# SiGe3 (P6_3mc): dependence of the electron affinity on thickness of a hydrogen-capped film with (10-10) faces

Calculations with PBE in VASP 6.6.1 were used to find the thickness of a hydrogen-capped film with (10-10) faces that brings the electron affinity of SiGe3 (P6_3mc) to 3.1 eV within 0.1 eV. Atomic positions and cell parameters were taken from earlier relaxations with PBEsol. Within this data set, the setting takes the values 3.4, 6.9, 10.3 and 13.7 Å only.

A first run was made at 13.7 Å. It gives 3.7 eV. A value that is too high at the very end of the range leaves only the settings on one side to be tried, and the search accordingly moved to 10.3 Å, where the result was 3.6 eV. Moving on in the same direction to 6.9 Å gives 3.5 eV. The previous change moved the value toward the target without reaching it. Continuing in the same direction, the run at 3.4 Å gives 3.1 eV. This value lies within the tolerance of the target, and the search stops here.